Setting the volume per atom of Ca3AsPO8 (R3m) by varying the strain along [11-20] under uniaxial stress

The task is to find the strain along [11-20] under uniaxial stress at which Ca3AsPO8 (R3m) has a volume per atom of 12.12 Å³, to within 0.01 Å³. Each run uses PET-OMAD-S in UPET 0.3.1. Runs can only be done at 0, +1, +2 and +3 %. Nothing in between is available.

At +3 %, the first calculation yields 12.19 Å³. So far the result is too high. It is known that stretching a crystal usually gives it more volume. This points to +2 % as the next setting, and it gives 12.12 Å³. That is close enough to the target of 12.12 Å³, so the search stops here after two runs.